A target density among crystals of three elements

Among 13 crystals of three elements, we look for one with a density of 5.6 g/cm³, to within 0.4 g/cm³. Candidates are calculated one after another with TM in VASP.

The candidates, with their known mean atomic mass:

| candidate | structure | mean atomic mass (u) |
|---|---|---|
| NiPd2Sn | P4/mmm | 97.6 |
| NbPtRh2 | P4/mmm | 123.5 |
| InAgS2 | I-42d | 71.7 |
| LiMgSb | half-Heusler | 51.0 |
| BaPbO3 | cubic perovskite | 78.5 |
| LiInO2 | R-3m | 38.4 |
| BaTiS3 | cubic perovskite | 56.3 |
| Ta6Si2Ge | P-62m | 134.9 |
| ScGa2N3 | Immm | 37.7 |
| LaCuO3 | cubic perovskite | 50.1 |
| Si2N2O | Cmc2_1 | 20.0 |
| InNiSb | half-Heusler | 98.4 |
| W6Si2Ge | P-62m | 136.9 |

Among crystals of three elements, a higher mean atomic mass has mostly gone with a higher density in earlier results. The search uses this as a guide. NiPd2Sn is calculated first and gives 11.0 g/cm³. The last result is too high, so the next candidate has a lower mean atomic mass: LaCuO3, with 50.1 u. It gives 7.3 g/cm³. Fitting a straight line to the last two results gives a mean atomic mass of roughly 28.3 u. Of those left, Si2N2O (20.0 u) is nearest, and its value is 2.8 g/cm³. A line through the last two points meets the target at a mean atomic mass of about 38.7 u. LiInO2, with 38.4 u, lies closest and yields 5.9 g/cm³. The tolerance is met, and the search ends with this crystal.